The Debye temperature of crystals of space group R3m compared with a target value

The task is to find, among 15 crystals of space group R3m, one with a Debye temperature of 201.2 K, to within 20.0 K. Each candidate is calculated separately with LDA in GPAW.

The mean atomic mass of each candidate is already known and is listed in the table below.

```
candidate  mean atomic mass (u)
GeSe                      75.80
Al2AsP                    39.96
AlBP2                     24.93
GeTe                     100.11
Cd2SeS                    83.96
GeS                       52.34
GaAlAs2                   61.64
GaInAsP                   72.61
BaTiO3                    46.64
GaTlAsP                   95.00
AlInAs2                   72.91
Al2SbAs                   62.66
ZnHgTeSe                 118.14
BaCaPt3O8                 68.51
B2PN                      16.65
```

Within crystals of space group R3m, the Debye temperature has mostly been lower where the mean atomic mass is higher, according to earlier results. This rule, limited to crystals of space group R3m, steers the choice of candidates. The search starts with GaInAsP, which gives 316.7 K. The value is too high. A higher mean atomic mass should help, so Cd2SeS (83.96 u) is next. Its result is 204.4 K. This crystal meets the target of 201.2 K, and the search stops after two runs.